Which of 10 films that contain phosphorus has an electron affinity of 5.28 eV, within 0.03 eV? Candidates were calculated one at a time using r2SCAN+D3(BJ) in GPAW. The structures were not relaxed in these runs. They had been relaxed earlier with PBEsol. Previously calculated band gaps of the candidates are listed below.

| candidate | crystal structure | film | band gap (eV) |
|---|---|---|---|
| BP(110) | zinc blende | 11.2 Å | 0.477 |
| AlInP2(11-20) | R3m | 8.0 Å | 1.733 |
| GaP(10-10) | wurtzite | 6.6 Å | 1.748 |
| Ga3As2P(10-10) | P6_3mc | 6.8 Å | 1.412 |
| AlP(11-20) | wurtzite | 5.8 Å | 1.594 |
| AlIn2P3(010) | Imm2 | 18.2 Å | 1.535 |
| Ga5As3P2(100) | Imm2 | 7.9 Å | 1.361 |
| In2AsP(11-20) | P3m1 | 8.4 Å | 1.663 |
| Al2GaAs2P(11-20) | P3m1 | 7.9 Å | 1.438 |
| Al3AsP2(11-20) | P3m1 | 9.8 Å | 1.193 |

For films that contain phosphorus, earlier results indicated that the electron affinity was mostly smaller where the band gap was larger. The search made use of this.

A first calculation for AlIn2P3(010) returned 4.00 eV. To bring the value up, a smaller band gap was needed. BP(110), at 0.477 eV, was calculated and returned 5.27 eV. The requirement was met, and no further crystals were examined.